**Locating a crystal with a set band gap on the k-point mesh among crystals of space group Imma**

Among 16 crystals of space group Imma, a band gap on the k-point mesh of 3.40 eV, within 0.20 eV, is sought. Each candidate is calculated in turn with PBE+U in VASP. A gap below 0.1 eV counts as zero. For each candidate, the formation energy from earlier calculations is:

| candidate | formation energy (eV/atom) |
|---|---|
| RbTlFeF6 | -2.566 |
| NaCaCo2F7 | -2.996 |
| RbGaCoF6 | -2.826 |
| CsVAgF6 | -2.702 |
| RbVAgF6 | -2.689 |
| Li2GaFeF7 | -2.873 |
| TiMnCdO4 | -2.471 |
| RbInCoF6 | -2.754 |
| InCoAg2F7 | -2.126 |
| KMnF3 | -3.036 |
| MnFeGeO4 | -1.950 |
| KCo2F5 | -2.471 |
| RbNi2F5 | -2.414 |
| TiNiAgO4 | -1.879 |
| Na2MnAlF7 | -3.336 |
| LiZrFeO4 | -2.729 |

Earlier results for crystals of space group Imma show that a higher formation energy mostly goes with a smaller band gap on the k-point mesh. This guides the choice of candidates.

LiZrFeO4 is calculated first and gives 2.29 eV.

The result lies below the target, so KMnF3 is tried next, as its formation energy is lower (-3.036 eV/atom). It gives 4.05 eV.

Drawing a straight line through the two most recent results points to a formation energy of roughly -2.923 eV/atom. Among the candidates left, Li2GaFeF7 lies closest, at -2.873 eV/atom, and its calculation returned 3.02 eV.

Following a linear estimate, the target should lie at a formation energy of about -2.933 eV/atom. No remaining crystal is closer to this than NaCaCo2F7, at -2.996 eV/atom. Its result is 3.27 eV.

That is close enough to the target, and this crystal is the one looked for.